Share of Ge replaced by Si required for a target effective electron mass in Ge3SnO8 (C2/m)

The question addressed is at which share of Ge replaced by Si the effective electron mass of Ge3SnO8 (C2/m) comes to 0.262 mₑ, within 0.009 mₑ. It is answered with r2SCAN calculations in VASP. The available settings are limited to 0, 33.3, 66.7 and 100 %.

The initial calculation is performed at 66.7 % and yields 0.342 mₑ. The value lies above the target. To establish the direction, a further run is made at 0 %, which gives 0.238 mₑ.

The target lies between the results at 0 % and 66.7 %, so 33.3 % is run next. It gives 0.284 mₑ. Neither 0 % nor 33.3 % gives a result within the tolerance, although the target of 0.262 mₑ lies between them and no setting exists between the two. The best of them is 33.3 %, at 0.284 mₑ. A straight line between their results meets 0.262 mₑ at about 17 %.